**Tuning the density of AlRu (CsCl type) through the share of Ru replaced by Ni**

For AlRu (CsCl type), I determine with PBEsol calculations in VASP 6.6.1 the share of Ru replaced by Ni at which the density comes to 6.07 g/cm³ within 0.10 g/cm³. Only the settings 0, 33.3, 66.7 and 100 % could be computed, so the answer has to be chosen from among them.

I start at 0 % and obtain 8.07 g/cm³. I began at an extreme of the setting range and obtained a value above the target. That left settings on one side only, and I continued with 66.7 %, which yielded 6.75 g/cm³.

The change was in the right direction yet too small. I move further, to 100 %, and obtain 6.06 g/cm³. This is close enough to 6.07 g/cm³ to meet the tolerance, and I stopped there. An interpolation between the runs places exactly 6.07 g/cm³ near 99.5 %.